Looking among crystals of four elements for one with a given longitudinal speed of sound

Here the task is to pick, out of 11 crystals of four elements, one whose longitudinal speed of sound is 2.0 km/s, within 0.2 km/s. Each candidate is run separately with PET-OMat-S in UPET.

Below is the mean atomic mass of each candidate, which is known in advance.

| candidate | mean atomic mass (u) |
|---|---|
| ZnCr4CoO8 (F-43m) | 33 |
| Mn4Hg2SeS5 (P3m1) | 72 |
| Mg3Zn2Cd3Se8 (Pm) | 73 |
| Cs2Ag2IBr5 (Fmm2) | 101 |
| Mn2AlCo4Ge (P4/nmm) | 56 |
| VWSi3Ge (P4mm) | 65 |
| AlInAg2Se4 (P2_1) | 84 |
| AgBiP2Se6 (P2_1) | 85 |
| LiY2MgNi (Cmmm) | 54 |
| Ba2TaAlO6 (Fm-3m) | 58 |
| AlB3AsN3 (Cm) | 22 |

The choice is guided by a trend seen in earlier results for crystals of four elements: a higher mean atomic mass mostly goes with a lower longitudinal speed of sound.

First up is Mn4Hg2SeS5, which gives 4.0 km/s. Since the result is above the target, I picked Cs2Ag2IBr5, with a higher mean atomic mass of 101 u, and got 1.9 km/s. With that, the search is over, since this crystal meets the target within tolerance.